Which of these 16 crystals that contain cadmium has a volume per atom of 26.748 Å³, within 0.800 Å³? I answered this with PBEsol calculations in VASP, one candidate after another. I already have the mean atomic mass for all candidates, as follows.

```
candidate       structure  mean atomic mass (u)
CaCdS2O8             Amm2                 28.72
Cs2CdPbCl6         P4/mmm                 79.81
ZnCdSi2O6            C2/c                 33.00
MnCdFePb             P4mm                107.60
GaCd2AgSe2S2         Fmm2                 78.06
Zn2Cd2Te3S             Pm                 96.30
ZnCd5Se6               R3                 91.77
Zn3Cd5Te2Se2S4         Cm                 81.22
LaCd2SbO6             R-3                 58.15
In8CdHgSb8Se2          Cm                118.18
VCdO3                Cmcm                 42.27
MgCd2O3                Cm                 49.52
MgCdSe2             P-4m2                 73.66
Mg2CdO3              C2/m                 34.84
GaCd2AgTe4          I-42m                114.10
InCd2Ag             F-43m                111.88
```

For crystals that contain cadmium, earlier results suggest that the volume per atom is mostly larger when the mean atomic mass is higher. I pick the next candidate with this in mind.

The first run, on Zn3Cd5Te2Se2S4, gives 25.546 Å³.

Too low, so I move to a higher mean atomic mass and pick Zn2Cd2Te3S (96.30 u). The result is 28.602 Å³.

Going by a straight line through the last two results, the target lies near a mean atomic mass of 87.15 u. The closest remaining candidate is ZnCd5Se6, at 91.77 u, which gives 27.166 Å³.

That matches the target of 26.748 Å³, so the search ends here after three runs.